For GaInAsP (Cm), the mean nearest-neighbour distance depends on the biaxial strain in the (001) plane. The aim is a mean nearest-neighbour distance of 2.455 Å, within 0.003 Å. We calculate it with PET-OMat-S in UPET. Calculations are available only at the following settings: -3, -1.5, 0, +1.5 and +3 %.

The first setting is 0 %. It gives 2.471 Å. The current value is too high. We recall that stretching a crystal usually moves its atoms apart. This points to -3 % as the next setting, and the calculation gives 2.440 Å. A straight line through the last two runs reaches the target at about -1.5 %. The nearest available setting is -1.5 %. It gives 2.456 Å. This is within the tolerance. No further run is needed.

The following table summarises the runs. The order is that in which they were carried out.

| strain (%) | mean nearest-neighbour distance (Å) |
|---|---|
| 0 | 2.471 |
| -3 | 2.440 |
| -1.5 | 2.456 |